This section looks for the biaxial strain in the (001) plane that gives K3Sb (Fm-3m) a band gap of 1.822 eV, within 0.008 eV. All runs use PBE0@PBE in GPAW. These calculations start from structures relaxed with r2SCAN. Calculations are available only at 0, +1.2, +2.4 and +3.6 %.

Run 1 is at +1.2 % and gives 1.876 eV. The result is too high. A single run cannot show the direction. The next run is at 0 %, and it gives 1.923 eV. A linear estimate from the last two runs puts the target near +2.6 %. The closest setting that can be used is +2.4 %. The run there gives 1.825 eV. This value is close enough to the target. The search is complete.

The table below lists all runs described above, in the order in which they were made.

```
strain (%)  band gap (eV)
1.2                 1.876
0                   1.923
2.4                 1.825
```